Which of 9 films with (010) faces that contain sulfur has a minimum direct gap of 2.13 eV, within 0.06 eV? To find out, we run LDA calculations in VASP, one candidate per run. We can write down the mean nearest-neighbour distance for each candidate, since earlier calculations already give it:

| candidate | crystal structure | film | mean nearest-neighbour distance (Å) |
|---|---|---|---|
| MgZn2SeS2(010) | – | 12 Å, Se at the surface | 2.3143 |
| MgZn2TeS2(010) | – | 12 Å, Te at the surface | 2.3425 |
| HfSnS3(010) | Pnma | 3.7 Å | 2.4004 |
| Na2SO4(010) | Fddd | 11.9 Å | 1.7011 |
| MgZn2S3(010) | Cc | 11.5 Å | 2.2867 |
| K2PtS2(010) | Immm | 6.9 Å | 2.5783 |
| Sb4Te3S3(010) | C2/m | 8.1 Å | 2.5751 |
| ZnCdHgS3(010) | Imm2 | 7.9 Å | 2.3638 |
| BiSb3Te4S2(010) | Cm | 4.2 Å | 2.6174 |

Going by earlier results for films with (010) faces that contain sulfur, those whose mean nearest-neighbour distance is larger mostly have a minimum direct gap that is smaller. That steers the next pick.

We start with K2PtS2(010), whose minimum direct gap comes out as 1.61 eV. This undershoots. The search turns to ZnCdHgS3(010), whose mean nearest-neighbour distance is smaller at 2.3638 Å. The result is 1.24 eV. Here the rule of thumb fails, since ZnCdHgS3(010) ends up further from the target, so something besides the mean nearest-neighbour distance plays a part. Since the value fell short of the target, MgZn2S3(010), with its smaller mean nearest-neighbour distance of 2.2867 Å, was taken next, giving 2.60 eV. Taking a straight line through the last two results, the target lands at a mean nearest-neighbour distance near 2.3133 Å, so we try MgZn2SeS2(010), at 2.3143 Å, and get 2.12 eV. So the search is over, since this crystal is the one being looked for.